## AlPtMo6 (Pm-3): density against strain along [111] under uniaxial stress

We look for the strain along [111] under uniaxial stress at which AlPtMo6 (Pm-3) has a density of 10.90 g/cm³. A deviation of up to 0.01 g/cm³ is accepted. Each run is a PBEsol calculation with GPAW. Runs are only possible at 0, +0.75, +1.5 and +2.25 %.

Starting point: 0 %. This gives 10.99 g/cm³. The search stands at a value that is too high. It is known that stretching a crystal usually lowers its density. Following that, the next setting is +1.5 %. It gives 10.93 g/cm³. A straight line through the last two runs reaches the target at about +2.25 %. The nearest available setting is +2.25 %, which gives 10.90 g/cm³. This value is close enough to the target of 10.90 g/cm³. The search took three runs.